It is to be determined which of 13 crystals of space group Cm reaches an effective electron mass of 0.85 mₑ, with a tolerance of 0.03 mₑ. The calculations are run one candidate at a time in VASP 6.6.1, with PBEsol. All structures had been relaxed beforehand, with PBE.

For reference, band gap is listed below for all candidates, taken from calculations made earlier.

```
candidate	band gap (eV)
Y2In3BN6	0.350
Mg3Zn5Te8	1.284
Al2GaInN4	1.729
Al4In2As5P	1.029
NaZr2HO5	2.826
ZrTa2HgO8	1.656
Sc3AlGa2N6	2.373
MgZn3Cd2O6	0.472
Zn2Al3GaO8	2.114
Cs5AgSeS2	0.822
ScAl2GaB2N6	2.638
Al2Ga3InN6	1.613
AlGa4InN6	1.487
```

Earlier results for crystals of space group Cm show that those with a larger band gap mostly have a larger effective electron mass. This was used to guide the choice of candidates.

1. First, MgZn3Cd2O6 is tried, giving 0.12 mₑ.
2. With the result below the target, Zn2Al3GaO8 is calculated next, as its band gap of 2.114 eV is larger. This yields 0.29 mₑ.
3. The result is below the target. NaZr2HO5, whose band gap is larger (2.826 eV), is calculated next, and 1.40 mₑ is obtained.
4. Following a straight line through the last two results, a band gap of about 2.473 eV should fit. Sc3AlGa2N6, with 2.373 eV, is the nearest remaining and gives 0.32 mₑ.
5. The linear estimate from the last two results is a band gap of about 2.595 eV. The remaining candidate nearest to that is ScAl2GaB2N6, at 2.638 eV, and it gave 0.92 mₑ.

Search outcome: no match. According to the guiding rule and the values computed so far, the wanted crystal should have a band gap in the range 2.373 eV to 2.638 eV. No candidate left untested falls within this range. The closest value, 0.92 mₑ, was given by ScAl2GaB2N6.